Choosing the strain along [110] under uniaxial stress that gives TiRu (CsCl type) its target transverse strain

Task: determine the strain along [110] under uniaxial stress for which the transverse strain of TiRu (CsCl type) equals −0.66 % to within 0.07 %, using r2SCAN calculations in VASP. We may carry out runs at -2.4, -1.2, +1.2 and +2.4 % and at no intermediate or additional settings.

A first calculation at +1.2 % yields −0.35 %. The current result is too high. Given that a crystal that is stretched in one direction usually shrinks across it, +2.4 % is the sensible next choice, and it yields −0.69 %.

That is close enough to the target, so we stop here. By interpolation, the setting for exactly −0.66 % is about +2.29 %.